At which biaxial strain in the (10-10) plane does the Fermi velocity of AlNiCu (P3m1) come to 5.057 ×10⁵ m/s, within 0.010 ×10⁵ m/s? Calculations with PBE in SIESTA answer this. The settings that can be run are 0, +1.2, +2.4 and +3.6 %, and nothing in between.

Starting at +3.6 %, the result is 4.952 ×10⁵ m/s.
Since the starting setting was an extreme one and its result came out too low, the search can only move in one direction. Trying +1.2 % gives 5.151 ×10⁵ m/s.
The last two runs, joined by a straight line, point to about +2.3 %. At +2.4 %, the nearest setting available, the result is 5.058 ×10⁵ m/s.
With this, the result is within the tolerance and we stop after three runs.